Goal: a minimum direct gap of 0.743 eV (within 0.010 eV) for SnSe2 (CdI2 type), reached by changing the number of layers. Calculations were done with LDA in FLEUR. Structure relaxation had been done in advance, with PBE+D3(BJ). The possible settings were 1, 2, 3 and 4 layers, and runs were restricted to these.

Starting at 2 layers, we obtained 0.797 eV.

The value was above the target. Since the direction was not yet known, we tried 3 layers next and got 0.794 eV.

Still short of the target, though moving the right way. We went on to 4 layers, which gave 0.742 eV.

With that, the target was met and the search was closed.